## Tuning the minimum direct gap of WMoSeS3 (P3m1) by strain along [1-100] under uniaxial stress

The aim was to find the strain along [1-100] under uniaxial stress at which WMoSeS3 (P3m1) attained a minimum direct gap of 0.83 eV within 0.01 eV. Calculations were performed with GFN1-xTB in tblite. Only the settings -3, -1.5, 0, +1.5 and +3 % were available for the calculations.

We started at −1.5 % and obtained 0.97 eV. As the value lay above the target and its dependence on the setting was not yet known, a second point at −3 % was calculated. It gave 1.03 eV. A linear estimate from the last two runs placed the target near +2.0 %. The run at +1.5 %, the closest available setting, yielded 0.83 eV. This met the target of 0.83 eV within the tolerance, completing the search after three runs.

The runs were performed in the sequence given in the following table.

| strain (%) | minimum direct gap (eV) |
|---|---|
| −1.5 | 0.97 |
| −3 | 1.03 |
| 1.5 | 0.83 |